To find which of 12 crystals that contain barium has a maximum zone-centre phonon frequency without LO shift of 115 cm⁻¹, within 20 cm⁻¹, we run PBEsol calculations in GPAW 26.7.0 on one candidate at a time. Each candidate's volume per atom is known from earlier calculations and is shown below.

| candidate | structure | volume per atom (Å³) |
|---|---|---|
| Ba2TaBiO6 | Pmm2 | 17.43 |
| BaGa2 | P6/mmm | 28.19 |
| Ba2AuPtAs2 | P-6m2 | 26.18 |
| BaSrHf2O6 | I-42m | 14.04 |
| BaAl2 | cubic Laves | 24.88 |
| BaSrZr2O6 | Amm2 | 14.33 |
| BaHgAsF | P4/nmm | 22.76 |
| BaICl | half-Heusler | 39.33 |
| Ba2TiPbO6 | Fm-3m | 14.00 |
| BaSiO3 | cubic perovskite | 10.92 |
| BaPbPBr | Pmm2 | 42.75 |
| BaSi2 | P6/mmm | 24.34 |

Earlier results for crystals that contain barium show that those with a larger volume per atom mostly have a lower maximum zone-centre phonon frequency without LO shift. We use this to guide the choice.

1. The first candidate is BaAl2, with a maximum zone-centre phonon frequency without LO shift of 270 cm⁻¹.
2. This lies above the target. A crystal with a larger volume per atom comes next, namely Ba2AuPtAs2 (26.18 Å³), and the result is 191 cm⁻¹.
3. That is too high, so the next crystal should have a larger volume per atom: BaGa2, with 28.19 Å³. It gives 207 cm⁻¹.
4. This is a step in the wrong direction: BaGa2 breaks the rule of thumb. More than volume per atom matters here, and we keep looking. Since the value is too high, the next candidate has a larger volume per atom: BaICl with 39.33 Å³, giving 109 cm⁻¹.

That matches 115 cm⁻¹ closely enough, and we have found our crystal.